The aim is to identify, among 11 crystals that contain tantalum, a crystal whose shear modulus is 30 GPa within 6 GPa. Calculations with PET-OMAD-S in UPET 0.3.1 are performed on one candidate at a time. The table below lists the formation energy of every candidate, taken from earlier calculations.

```json
[
  {"candidate": "Ta3NbC4 (I4/mmm)", "formation energy (eV/atom)": -0.6764},
  {"candidate": "ScTaC2 (R-3m)", "formation energy (eV/atom)": -0.7638},
  {"candidate": "Ta3VC2N2 (P3m1)", "formation energy (eV/atom)": -0.8183},
  {"candidate": "Li2ScTaTe4 (P2/m)", "formation energy (eV/atom)": -0.8082},
  {"candidate": "Ta5NbN6 (Pmm2)", "formation energy (eV/atom)": -1.3573},
  {"candidate": "TaPt2W5 (P-4m2)", "formation energy (eV/atom)": -0.0722},
  {"candidate": "TaMo2 (I4/mmm)", "formation energy (eV/atom)": -0.1480},
  {"candidate": "TaV2RuCN3 (P3m1)", "formation energy (eV/atom)": -0.6376},
  {"candidate": "TaNb2V3C6 (P-6)", "formation energy (eV/atom)": -0.0619},
  {"candidate": "TaWMo2Si8 (I-4m2)", "formation energy (eV/atom)": -0.5251},
  {"candidate": "TaGeSnC (P3m1)", "formation energy (eV/atom)": 0.6411}
]
```

For crystals that contain tantalum, the shear modulus has been found in most cases to decrease as the formation energy increases, which informs the selection of the next candidate. For TaNb2V3C6, the first candidate, the shear modulus is found to be 108 GPa. Since the value exceeds the target, the search turns to a crystal with a higher formation energy, namely TaGeSnC (0.6411 eV/atom). The result is 27 GPa. The value lies within the tolerance of the target, and the crystal sought has been identified after two runs.